Target: a mean nearest-neighbour distance of 1.875 Å for SiC (P6_3mc), within 0.002 Å. The biaxial strain in the (0001) plane is varied. Runs use PBE in GPAW 26.7.0. Runs are available only at -2.4, -1.6, -0.8 and 0 %.

Run 1 at -2.4 % gives 1.864 Å. So far the value is too low. The search moves to -1.6 % because stretching a crystal usually moves its atoms apart. Result: 1.875 Å. This is within the tolerance. The search ends.